Search over the strain along [100] under uniaxial stress for a specified volume per atom in AlGa6As5P2 (Cm)

For AlGa6As5P2 (Cm), we look for the strain along [100] under uniaxial stress giving a volume per atom of 23.271 Å³, accepting results within 0.008 Å³. The calculations use GFN1-xTB in tblite. Runs are possible at -1, -0.5, 0, +0.5 and +1 % and at no other setting.

At +1 %, the initial run yields 23.310 Å³. Because stretching a crystal usually gives it more volume and the current value is too high, the workflow selects +0.5 % as the next setting. It returns 23.267 Å³. The result is close enough to 23.271 Å³, and the search stops here after two runs.